Screening crystals of space group Cm for a given minimum direct gap

Calculations with AM05 in SIESTA search 11 crystals of space group Cm for a minimum direct gap of 3.8 eV, within 0.1 eV. One candidate is calculated at a time.

The mean atomic mass of each candidate is already known. It is listed below.

```
candidate,mean atomic mass (u)
HfSi2GeO8,36.27
Zn5CdO6,44.61
Mg2TiSiO6,22.06
Pb4IBr7,126.25
Mg2SiGeO6,24.53
AlGa2As3,65.20
Zn2Be2Te3S,70.46
AlGa2Sb3,88.62
AlGa2N3,34.74
BaSrTi2O6,41.67
AlGa2P3,43.23
```

Among crystals of space group Cm, a higher mean atomic mass mostly goes with a smaller minimum direct gap, according to earlier results. The search made use of this.

1. First, Zn2Be2Te3S is tried. It gives a minimum direct gap of 1.5 eV.
2. This lies below the target. A lower mean atomic mass is needed. Mg2SiGeO6 has 24.53 u and gives 3.4 eV.
3. This falls short of the target. Mg2TiSiO6 is chosen next, since its mean atomic mass of 22.06 u is lower. The result is 3.8 eV.

This crystal is the one sought. The search needed three runs in total.